# Screening crystals that contain yttrium for a target shear modulus

The search is for a crystal among 9 crystals that contain yttrium whose shear modulus is 22.77 GPa within 4.00 GPa. Calculations with PET-OMat-S in UPET are done for one candidate at a time.

From earlier calculations, formation energy is available for every candidate and is given in the table below.

```
candidate  structure  formation energy (eV/atom)
Y4TaN5            I4                      −1.643
YScIn2N4        P4mm                      −0.777
KYAl2Au2          Cm                      −0.357
YTiSn         P4/nmm                      −0.548
Y2ScInN4        R-3m                      −1.298
GdYGe2          Amm2                      −0.866
LaYRh2As2       Imm2                      −1.086
YAl7N8        P4/mmm                      −1.152
Y2AlN3        I4/mmm                      −1.347
```

Previous results on crystals that contain yttrium were used as a guide. For these, a higher formation energy has mostly been accompanied by a lower shear modulus.

Y2AlN3 was calculated first and gives 111.66 GPa. As the result is above the target, YTiSn was chosen next for its higher formation energy (−0.548 eV/atom). This gives 34.42 GPa. The linear estimate based on the last two points gives a formation energy of about −0.427 eV/atom. Among the candidates not yet calculated, KYAl2Au2 is closest at −0.357 eV/atom. It gives 22.61 GPa. This is therefore the crystal that was being looked for, with the target of 22.77 GPa met within tolerance.